## Crystals that contain sulfur: finding a crystal by its maximum atomic spin moment

Among 8 crystals that contain sulfur, find one with a maximum atomic spin moment of 0.81 μB to within 0.02 μB. Each candidate needs its own PBE calculation in VASP. The geometries come from an earlier relaxation with PBE+D3(BJ).

From earlier calculations we have the density of states near the Fermi level of all candidates. The table lists them.

```
candidate	structure	DOS within 0.2 eV of the Fermi level (states/eV per atom)
ZrVS4	P-6m2	0.33
TaReSe2S2	P-6m2	0.67
VWSeS3	P3m1	0.34
VMoSeS3	P3m1	0.34
VSn2S6	P-3m1	0.30
TaReSe2S2	P3m1	0.73
VBiS4	P-6m2	0.69
VSnSeS3	P3m1	0.54
```

For crystals that contain sulfur, earlier results link density of states near the Fermi level and maximum atomic spin moment. Where the density of states near the Fermi level is higher, the maximum atomic spin moment is mostly smaller. That steers the search.

TaReSe2S2 (P-6m2) comes first. Its maximum atomic spin moment is 0.35 μB. The value falls short. We choose VWSeS3 next, since its density of states near the Fermi level, 0.34 states/eV per atom, is lower. It gives 0.72 μB. A lower density of states near the Fermi level should bring the value up. So we try VSn2S6, at 0.30 states/eV per atom. The result is 1.18 μB. Drawing a straight line through the last two results suggests a density of states near the Fermi level of about 0.33 states/eV per atom. Next is ZrVS4, which comes nearest with 0.33 states/eV per atom. It returns 0.81 μB. This crystal meets the target of 0.81 μB. The search is complete.